# Nd2Zr2O7 (Fd-3m): finding the share of Nd replaced by La that gives the wanted density

At which share of Nd replaced by La does the density of Nd2Zr2O7 (Fd-3m) reach 5.97 g/cm³, within 0.01 g/cm³? I answered this with MACE-MPA-0 calculations in MACE. The only settings available for runs are 0, 25, 50, 75 and 100 %.

I began with 0 % and got 6.16 g/cm³.

Since the starting setting was already an extreme one and the result was too high, I could only move in one direction. The next run, with 50 %, gives 6.03 g/cm³.

From a linear estimate over the last two runs, the target should be near 73 %. The nearest setting I can use is 75 %: 5.96 g/cm³.

This meets the target of 5.97 g/cm³ within the tolerance, and I stopped after three runs.